Al3AsP2 (P3m1): which strain along [0001] under uniaxial stress gives a mean nearest-neighbour distance of 2.391 Å, to within 0.001 Å? Calculations with GFN1-xTB in tblite should answer this. Only -1, -0.5, 0, +0.5 and +1 % can be run, and nothing else is available.

The first calculation, at 0 %, comes out at 2.389 Å. As the value is too low and stretching a crystal usually moves its atoms apart, the search moves to +1 %. This gives 2.394 Å. A straight line through the last two runs reaches the target at about +0.40 %. Nearest available setting is +0.5 %, which gives 2.391 Å. This is close enough to 2.391 Å, so the search ends here, after three runs.